Here the target is a formation energy of -0.84 eV/atom, within 0.04 eV/atom. There are 11 crystals that contain zinc to choose from. We work through them one at a time with PBE in CP2K. Earlier calculations give the volume per atom of each candidate. They are listed below.

```
candidate     structure  volume per atom (Å³)
Hf4ZnPt            C2/m                  19.7
Cs2LaYZn2Te6       C2/m                  39.3
ZnGeO3              R3c                  10.0
ZnSn2Te3          P-3m1                  30.1
Sc2ZnPt         Heusler                  18.2
HfZnP2              R3m                  23.1
Zn7Se3S4            R3m                  21.8
ZnSn5O6              Cm                  19.5
HfZnO3              R3c                  11.8
ZnPbTeS            Pmmn                  27.2
ZnSnO3              R3c                  12.0
```

For crystals that contain zinc, earlier results link volume per atom and formation energy. Where the volume per atom is larger, the formation energy is mostly higher too. That steers the search.

We begin with HfZnP2. It gives -0.47 eV/atom. Too high. The next candidate should have a smaller volume per atom. We take Sc2ZnPt (18.2 Å³), which gives -0.84 eV/atom. The search ends with Sc2ZnPt, at -0.84 eV/atom, after two runs.